The aim is to find the biaxial strain in the (001) plane at which the volume per atom of Al3Rh2Ir (C2/m) reaches 13.381 Å³, to within 0.030 Å³. This is determined from calculations with PET-OMat-S in UPET. Results can only be obtained for -3.6, -2.4, -1.2 and 0 %.

A first run at -2.4 % yields 13.176 Å³.

At this stage the result is too low. It is known that stretching a crystal usually gives it more volume, so the search moved to 0 %, which gave 13.580 Å³.

On a linear estimate from the two latest runs, the target lies near -1.2 %. The nearest setting is -1.2 %, giving 13.380 Å³.

This meets the target within the tolerance, so the search is complete after three runs.